At what biaxial strain in the (001) plane does the mean nearest-neighbour distance of MnAlRu2 (Heusler) come to 2.551 Å, within 0.001 Å? Calculations with PBEsol in SIESTA provide the answer. Only a fixed set of settings could be run, namely -3, -2, -1 and 0 %.

A first run at -3 % resulted in 2.536 Å. The last result was too low, and because stretching a crystal usually moves its atoms apart, the following run used -1 %. It returned 2.551 Å. With this value inside the tolerance, I ended the search, having made two runs.